Question: at which strain along [1-100] under uniaxial stress does the volume per atom of CuBi (NiAs type) reach 21.39 Å³, within 0.01 Å³? Calculations with PBEsol in SIESTA 5.4.2 are used to answer it. Only the following settings can be checked: 0, +1.2, +2.4 and +3.6 %.

The first run, at 0 %, gives 21.23 Å³. At this stage the value is too low. Given that stretching a crystal usually gives it more volume, +2.4 % is the setting to try. It returns 21.39 Å³. This lies within tolerance of the target of 21.39 Å³, and the search ends after two runs.